To find where the longitudinal speed of sound of ScGaInN3 (P3m1) comes to 6.965 km/s, within 0.030 km/s, we vary the biaxial strain in the (0001) plane and calculate each setting with PBEsol in Quantum ESPRESSO 7.5. Only the settings 0, +0.75, +1.5 and +2.25 % are available for calculation.

At 0 %, the calculation returns 7.120 km/s. No setting lies past the first one, and that first run gives a value that is too high. The search therefore turns to the remaining side and tries +0.75 %, which produces 6.958 km/s. This one is within the tolerance, and the search finishes.